This search covers 9 films that contain vanadium. The target is a density of states near the Fermi level of 0.35 states/eV per atom, within 0.03 states/eV per atom, and each candidate gets its own PBEsol run in Quantum ESPRESSO 7.5.

The table lists the mean nearest-neighbour distance of each candidate from earlier calculations.

```
candidate      crystal structure                    film  mean nearest-neighbour distance (Å)
ScVB2(010)                P2_1/m                   4.6 Å                                1.985
Sr2VO4(001)               I4/mmm                  12.6 Å                                2.096
TiVSi3Ge(100)                 C2                   4.1 Å                                2.492
VSi2(0001)                     –  10 Å, V at the surface                                2.467
V2AsC(11-20)            P6_3/mmc                   4.6 Å                                2.096
Ta4V(010)                   Fmmm                   9.2 Å                                2.688
VPd3(100)                 I4/mmm                   5.7 Å                                2.640
TiVO4(100)                  Cmmm                   9.7 Å                                1.852
V2FeRu(110)               P4/mmm                   6.2 Å                                2.433
```

Earlier results show a trend for films that contain vanadium. A larger mean nearest-neighbour distance usually comes with a higher density of states near the Fermi level. We choose candidates with this in mind. The search begins with ScVB2(010). The result is 0.63 states/eV per atom. The value is above the target. We move to a smaller mean nearest-neighbour distance and try TiVO4(100) (1.852 Å), which gives 0.35 states/eV per atom. This crystal is the one we were looking for.